We wish to determine the share of Ti replaced by Al for which TiB2 (P6/mmm) has a shear modulus of 122.9 GPa, allowing a tolerance of 7.0 GPa. Each trial is a calculation with PBEsol, carried out in VASP. Only the settings 0, 33.3, 66.7 and 100 % may be used for runs. Intermediate values are not accessible.

The calculation at 33.3 %, our starting point, gives 219.6 GPa. The result lies above the target. To learn in which direction to move, we make a second run at 66.7 % and obtain 147.1 GPa. The last step went in the right direction but not far enough, so we go further, to 100 %. This gives 125.5 GPa. This agrees with the target within the tolerance, and the search concludes.

All of the runs described so far are summarised below in the order of their execution.

```
share replaced (%)  shear modulus (GPa)
33.3                              219.6
66.7                              147.1
100                               125.5
```